Finding the biaxial strain in the (10-10) plane that gives ZnS (P6_3mc) a chosen minimum direct gap

The question here is which biaxial strain in the (10-10) plane sets the minimum direct gap of ZnS (P6_3mc) to 1.686 eV, within 0.020 eV, and we answer it with PBE calculations in GPAW. Calculations are possible at -3, -1.5, 0, +1.5 and +3 % and at no intermediate or further settings.

A first calculation at 0 % gives 2.018 eV. To find the direction from a value that is too high, we add a run at −3 %, which yields 2.062 eV.

The direction is wrong. At +3 %, on the opposite side, the result is 1.691 eV. With this value inside the tolerance, no further run is needed.